Crystals that contain nickel: a search by mean nearest-neighbour distance

In this exercise I search 13 crystals that contain nickel for a mean nearest-neighbour distance of 2.4130 Å, within 0.0100 Å, calculating one candidate at a time with PBEsol in VASP. The mean atomic mass of each candidate is already known and listed below.

| candidate | mean atomic mass (u) |
|---|---|
| Zr2InNiAu (Cmmm) | 110.6 |
| VCo4Ni5 (P4/mmm) | 58.0 |
| CoNiRu (Pmm2) | 72.9 |
| CeNiSn (P6_3/mmc) | 105.8 |
| MnAl4Ni3 (P4/mmm) | 42.4 |
| Sc2CoNiO6 (P4mm) | 30.4 |
| Fe2Ni (Cmcm) | 56.8 |
| Ni4CuPdSn2 (R-3m) | 80.3 |
| VCrNi8 (P4/m) | 57.2 |
| Mn2NiPd (I4/mmm) | 68.7 |
| Co2NiPtSi2Ge2 (Pmm2) | 71.6 |
| Zr4Ta2NiGe2 (Amm2) | 103.4 |
| MnFe3Ni8 (C2/m) | 57.7 |

To pick candidates, I rely on what earlier results show for crystals that contain nickel: those with a higher mean atomic mass mostly have a larger mean nearest-neighbour distance.

For CeNiSn, the first candidate, I get a mean nearest-neighbour distance of 2.7637 Å. Too high. The next candidate should have a lower mean atomic mass, so I pick Mn2NiPd (68.7 u), which gives 2.5899 Å. The last two results, joined by a straight line, point to a mean atomic mass of about 30.9 u. I pick Sc2CoNiO6, the nearest remaining candidate with 30.4 u, which gives 1.8919 Å. I draw a straight line through the last two points and read off a mean atomic mass of about 59.0 u. Among those left, VCo4Ni5 (58.0 u) is nearest, and I get 2.4159 Å. I have found my crystal. VCo4Ni5 comes to 2.4159 Å, after four runs in total.